## Finding the strain along [100] under uniaxial stress at which TaNO (C2/m) attains a chosen volume per atom

The aim here is to find at which strain along [100] under uniaxial stress the volume per atom of TaNO (C2/m) comes to 13.818 Å³, within 0.008 Å³. I answer this with MACE-MPA-0 calculations in MACE 0.3.16. Calculations can be carried out only at the following settings: -1.6, -0.8, 0, +0.8 and +1.6 %.

My first run used 0 % and gave a value of 13.864 Å³.
The value obtained so far was too high. Since stretching a crystal usually gives it more volume, I chose -0.8 % as the next setting, which gave 13.824 Å³.
With this value inside the tolerance, I stopped the search after two runs in total.